The density of states near the Fermi level of crystals that contain boron and the search for a target value

Among 9 crystals that contain boron, the aim was to find one with a density of states near the Fermi level of 0.560 states/eV per atom, within 0.020 states/eV per atom. Each candidate was calculated separately with optB88-vdW in CP2K 2026.2. Before the search, the mean nearest-neighbour distance of each candidate was collected from earlier calculations:

| candidate | mean nearest-neighbour distance (Å) |
|---|---|
| VB2 (P6/mmm) | 1.919 |
| AlBSbN (Cm) | 1.882 |
| HfB (rock salt) | 2.417 |
| InB4N5 (R3m) | 1.645 |
| AlBAsN (Cm) | 1.792 |
| ScB3N4 (Imm2) | 1.527 |
| TiB (rock salt) | 2.268 |
| AlBPN (Cm) | 1.735 |
| TaNbB2 (P4/mmm) | 2.307 |

The choice was guided by earlier results for crystals that contain boron, in which a larger mean nearest-neighbour distance was mostly found together with a higher density of states near the Fermi level.

1. The first candidate was AlBPN, with a calculated density of states near the Fermi level of 0.105 states/eV per atom.
2. This was too low, so a crystal with a larger mean nearest-neighbour distance was chosen next: HfB, whose mean nearest-neighbour distance was 2.417 Å. It gave 0.571 states/eV per atom.

Since this was close enough to 0.560 states/eV per atom, this crystal was the one looked for and the search ended after two runs.